Finding the biaxial strain in the (0001) plane that gives Zn4S3O (P3m1) a chosen band gap

At which biaxial strain in the (0001) plane does the band gap of Zn4S3O (P3m1) reach 0.94 eV, within 0.02 eV? Calculations with PBEsol in GPAW 26.7.0 answer this. The available settings are limited to -2, -1, 0, +1 and +2 %.

The search begins at 0 %, which gives 0.73 eV.
This is too low. One run does not show which way to go, so a second run follows at +1 %. It gives 0.83 eV.
By a straight line through the last two results, the target lies at about +2.1 %. The nearest setting available is +2 %. There the result is 0.93 eV.
This is within the tolerance of the target. The search ends with three runs in total.